The task is to find, among 10 crystals that contain phosphorus, one with a density of 3.964 g/cm³ ± 0.090 g/cm³. Candidates are calculated one by one with revPBE in VASP. The mean atomic mass of each candidate is listed below. These values are already known.

<table>
<tr><th>candidate</th><th>structure</th><th>mean atomic mass (u)</th></tr>
<tr><td>SrMn2P2</td><td>P-3m1</td><td>51.9</td></tr>
<tr><td>AlP</td><td>CsCl type</td><td>29.0</td></tr>
<tr><td>BP</td><td>wurtzite</td><td>20.9</td></tr>
<tr><td>AlP</td><td>zinc blende</td><td>29.0</td></tr>
<tr><td>Ca3AsP</td><td>Pm-3m</td><td>45.2</td></tr>
<tr><td>BP</td><td>zinc blende</td><td>20.9</td></tr>
<tr><td>InP</td><td>rock salt</td><td>72.9</td></tr>
<tr><td>InP</td><td>zinc blende</td><td>72.9</td></tr>
<tr><td>GaP</td><td>wurtzite</td><td>50.3</td></tr>
<tr><td>GaP</td><td>zinc blende</td><td>50.3</td></tr>
</table>

For crystals that contain phosphorus, earlier results link mean atomic mass and density. A higher mean atomic mass usually comes with a higher density. The next candidate is chosen on this basis.

First comes AlP (zinc blende), with a density of 2.276 g/cm³. That is too low. The next candidate has a higher mean atomic mass. It is SrMn2P2, at 51.9 u, and it gives 4.578 g/cm³. A straight line through the last two results reaches the target at a mean atomic mass near 45.8 u. The closest candidate still left is Ca3AsP (45.2 u), which gives 2.410 g/cm³. This is below the target. A candidate with a higher mean atomic mass is needed, and GaP (wurtzite) (50.3 u) is chosen. It gives 3.936 g/cm³. This crystal meets the target of 3.964 g/cm³. The search stops here.